# Screening crystals of space group P6/mmm for a target density

Among 14 crystals of space group P6/mmm, the aim is a density of 7.01 g/cm³ within 0.40 g/cm³. Candidates are calculated one after another with revPBE in VASP. For each candidate, the table gives the known mean atomic mass.

| candidate | mean atomic mass (u) |
|---|---|
| Al | 27 |
| Mo | 96 |
| Mn | 55 |
| ZrB2 | 38 |
| Li | 7 |
| B | 11 |
| Pt | 195 |
| Sb | 122 |
| Zr | 91 |
| Lu | 175 |
| K | 39 |
| Te | 128 |
| La | 139 |
| Ni | 59 |

Since earlier results for crystals of space group P6/mmm show a higher density mostly where the mean atomic mass is higher, the candidates are chosen with this in mind.

The search begins with K, which gives 0.81 g/cm³.

Too low. Moving to a higher mean atomic mass, the next choice is Te (128 u), which yields 7.17 g/cm³.

This is the crystal that was looked for, and the search ends here.